**Finding a crystal with the wanted Young's modulus among crystals of space group P3m1**

I looked for a crystal among 11 crystals of space group P3m1 with a Young's modulus of 97.3 GPa, give or take 6.0 GPa. Each candidate was calculated in turn with MACE-MPA-0 in MACE.

I collected the volume per atom of the candidates from earlier calculations in this table:

| candidate | volume per atom (Å³) |
|---|---|
| ZrTaNbO6 | 10.838 |
| NbMoSiC | 13.017 |
| ZrCrMoN3 | 10.358 |
| CrWMo2N4 | 9.677 |
| ZrNbSi | 19.448 |
| Al6AsP2N3 | 15.475 |
| CaZnTeSe | 33.233 |
| ZnBeS2 | 17.341 |
| Mg4SiSn3N8 | 13.515 |
| Zn3HgSe2S2 | 23.634 |
| AlGa2PN2 | 13.899 |

I chose the next candidate using a trend from earlier results for crystals of space group P3m1: where the volume per atom is larger, the Young's modulus is mostly lower.

1. The first candidate is Mg4SiSn3N8, and its Young's modulus comes out as 150.7 GPa.
2. Too high. I moved to ZnBeS2, whose volume per atom is larger at 17.341 Å³, and got 100.7 GPa.

This crystal is the match, and the search is finished after two runs.